### Tuning the band gap of AlP (zinc blende) by shear strain between [110] and [001]

This workflow looks for the shear strain between [110] and [001] that brings the band gap of AlP (zinc blende) to 1.428 eV, allowing a deviation of 0.005 eV, and answers the question with PBEsol calculations in FLEUR MaX-R8.1. Runs are possible only at the following settings: 0, +0.75, +1.5 and +2.25 %.

A first calculation at 0 % yields 1.460 eV.

With the starting setting at the edge of what is available and its result above the target, the search can only proceed in one direction. It moves to +1.5 %, where the calculation returns 1.390 eV.

From the last two points, a linear estimate places the target at roughly +0.69 %. The run at +0.75 %, the closest setting on offer, returns 1.426 eV.

Since the result falls inside the tolerance, the search is complete after three runs.